Using PBEsol in VASP, we search for the biaxial strain in the (0001) plane at which the volume per atom of HfTi4N5 (R-3m) lies within 0.02 Å³ of 9.50 Å³. Only the settings -2, -1, 0, +1 and +2 % are open to calculation, so the search proceeds over this list alone.

A first calculation at 0 % yields 9.73 Å³. So far the value is too high. Since stretching a crystal usually gives it more volume, the next setting should lie on the side that corrects this, and we therefore try -2 %, which gives 9.50 Å³. The result lies within the tolerance, and the search for 9.50 Å³ is complete after two runs.